Calculations with LDA, performed in CP2K, are used to find the biaxial strain in the (0001) plane at which Al6AsP5 (P3m1) has a density of 2.685 g/cm³, allowing a deviation of 0.008 g/cm³. Calculations are available only at the settings -1, 0, +1 and +2 %.

A first calculation at 0 % gives a value of 2.660 g/cm³.

At this stage the value was too low. It is known that stretching a crystal usually lowers its density. The search therefore turned to -1 %, and the result was 2.700 g/cm³. No available setting meets the tolerance. The settings -1 % and 0 % are neighbours, and the target of 2.685 g/cm³ lies between their results, but neither result is close enough. The closer of the two is -1 %, with 2.700 g/cm³. A straight line between the two results reaches the target at about -0.6 %.